Which strain along [0001] under uniaxial stress gives GaAlAs2 (R3m) a density of 4.49 g/cm³, within 0.01 g/cm³? To find out, we calculate the density with PBEsol in CP2K at several settings. We can carry out runs at -4.5, -3, -1.5 and 0 % and at no other settings.

We begin at 0 % and obtain 4.38 g/cm³. So far the value is too low. Physics gives a clear hint here: stretching a crystal usually lowers its density. Following that hint, we move to -3 % and obtain 4.45 g/cm³.

The last two points, joined by a straight line, reach the target at about -4.7 %. At -4.5 %, the nearest setting, the result is 4.49 g/cm³. That is close enough to the target of 4.49 g/cm³, so we stop.